The question here is at which biaxial strain in the (001) plane the volume per atom of ZrSiS (P4/nmm) reaches 16.687 Å³, within 0.030 Å³. We answer it with MACE-MPA-0 calculations in MACE 0.3.16. You can choose from -1, -0.5, 0, +0.5 and +1 %. Other settings cannot be run.

Our first setting is +0.5 %, which gives 16.941 Å³.

Running 0 % next gives 16.813 Å³. This setting was chosen because the value was too high and stretching a crystal usually gives it more volume.

From the last two runs, a linear estimate lands at about −0.49 %. The closest setting we have is −0.5 %. There the value is 16.688 Å³.

Since the value is within the tolerance, the workflow stops at this point.